At which biaxial strain in the (001) plane does the density of Zr4HfO10 (I4/m) reach 7.209 g/cm³, within 0.020 g/cm³? Calculations with PET-OMat-S+D3(BJ) in UPET 0.3.1 answer this. Calculations can only be carried out at the following settings: -1.5, -0.75, 0, +0.75 and +1.5 %.

We start at 0 %. The result is 7.127 g/cm³.
It is known that stretching a crystal usually lowers its density. Since the value so far is too low, this points the search toward −1.5 %, and that setting gives 7.304 g/cm³.
From a straight line through the two latest points, the target should be near −0.69 %. At −0.75 %, the nearest possible setting, we get 7.215 g/cm³.
The search is therefore complete after three runs, with the result within the tolerance.